### Screening crystals that contain germanium by Young's modulus

The target is a Young's modulus of 157 GPa, with a tolerance of 9 GPa. We compute candidates from 9 crystals that contain germanium one after the other, using LDA in CP2K 2026.2.

Before the search starts, we list the mean nearest-neighbour distance of each candidate from earlier calculations.

```
candidate         mean nearest-neighbour distance (Å)
ZnGeN2 (R-3m)                                  2.0566
Si4GeSn (I-4m2)                                2.3907
GeSeS (C2/m)                                   2.4272
Si3Ge2Sn (P3m1)                                2.3962
Si3Ge (Cmcm)                                   2.3390
GeTe (Pnma)                                    2.8918
SiGe4Sn5 (Cm)                                  2.5072
GeSn2Se6 (P-31m)                               2.5956
GeSnO4 (Cmmm)                                  1.9053
```

Among crystals that contain germanium, a larger mean nearest-neighbour distance has mostly gone together with a lower Young's modulus in earlier results, and the search makes use of this. We start with Si4GeSn. The calculation gives 136 GPa. This is too low, so we take a crystal with a smaller mean nearest-neighbour distance next: Si3Ge, whose mean nearest-neighbour distance is 2.3390 Å. It gives 156 GPa. The value meets the target of 157 GPa within the tolerance, so this crystal is the one we want.